Search over biaxial strain in the (001) plane for a target volume per atom of LaAl2BiO6 (I-42m)

I wanted to find the biaxial strain in the (001) plane at which the volume per atom of LaAl2BiO6 (I-42m) reaches 10.98 Å³, within 0.02 Å³, using PBE calculations in VASP. Calculations can be carried out at -1.5, -0.75, 0, +0.75 and +1.5 % and at no other setting.

The first run, at 0 %, gave 11.08 Å³.

The value so far is too high. Since stretching a crystal usually gives it more volume, I moved to -0.75 %, which gave 10.99 Å³. At -0.75 % I obtained 10.99 Å³, which meets the target. In total I needed two runs.